Here is how I found the strain along [001] under uniaxial stress at which SiGe (Pmma) has a mean nearest-neighbour distance of 2.3981 Å, to within 0.0007 Å. All runs were done with PET-MAD-S 1.6 in UPET 0.3.1. Bear in mind that the calculations can be set up at 0, +1.2, +2.4 and +3.6 % and at no other settings.

The first setting was 0 %, with a result of 2.3843 Å. The value so far was too low, and since stretching a crystal usually moves its atoms apart, the next setting had to lie on the side that corrects this. I chose +1.2 %, which gave 2.3886 Å. The last two runs, joined by a straight line, point to about +3.9 %. I ran the nearest setting available, +3.6 %, which came out at 2.3976 Å. Since this lies within the tolerance, the search was complete after three runs.

The runs I mentioned are gathered in the following table, in the same order as I ran them.

```
strain (%)  mean nearest-neighbour distance (Å)
0                                        2.3843
1.2                                      2.3886
3.6                                      2.3976
```